The task is to pick out, from 11 crystals of space group Pmmm, one that has a maximum atomic spin moment of 3.00 μB within 0.08 μB. We calculate the maximum atomic spin moment for a single candidate at a time with PBE, run in VASP. Before we start, it helps to look at what earlier calculations tell us. The following table gives the mean nearest-neighbour distance for each candidate.

| candidate | mean nearest-neighbour distance (Å) |
|---|---|
| Fe3Ni4Hg | 2.509 |
| SrCoSO | 2.251 |
| Mn2AuPd | 2.723 |
| MnCoPd2 | 2.673 |
| HfTiWMoO8 | 2.018 |
| MnPdPtRu | 2.718 |
| Fe3Ni7Pt2 | 2.539 |
| MnFe2Co | 2.452 |
| CaFeSO | 2.223 |
| Ga2Fe3Ag3 | 2.661 |
| CoNiO2 | 2.096 |

We can let earlier results guide the search. Among crystals of space group Pmmm, those with a larger mean nearest-neighbour distance have mostly also shown a larger maximum atomic spin moment. To get started, we calculate CaFeSO and obtain 2.90 μB. Since the result is too low, the next candidate should have a larger mean nearest-neighbour distance. SrCoSO, at 2.251 Å, gives 1.83 μB. The rule of thumb did not work for SrCoSO, whose result lies further from the target. The mean nearest-neighbour distance is evidently not the whole story, and we keep searching. Since the result is too low, the next candidate should have a larger mean nearest-neighbour distance. MnCoPd2, at 2.673 Å, gives 3.71 μB. From a linear estimate based on the last two results, the target lies at a mean nearest-neighbour distance of about 2.514 Å. Among those left, Fe3Ni4Hg is nearest (2.509 Å) and gives 2.81 μB. A linear estimate from the last two results gives a mean nearest-neighbour distance of about 2.544 Å. The closest remaining candidate is Fe3Ni7Pt2, at 2.539 Å. The result is 3.02 μB. So this is the crystal we were looking for, with a result close enough to 3.00 μB. The search took five runs.